# Pressure needed for a chosen volume per atom in AgW3 (Cmmm)

The aim here is to find the pressure at which AgW3 (Cmmm) has a volume per atom of 16.23 Å³, give or take 0.01 Å³. Each run uses CHGNet 0.3.0 in the chgnet package. The available settings are limited to 0, 1.5, 3 and 4.5 GPa.

At 0 GPa, the first result is 16.52 Å³. The current value is too high. It is known that pressure lowers the volume per atom, so 3 GPa is the sensible next setting. It gives 16.33 Å³. By a linear estimate from the last two points, the target sits at about 4.6 GPa. The run at 4.5 GPa, the closest available, gives 16.23 Å³. This result is within tolerance, and the search is done.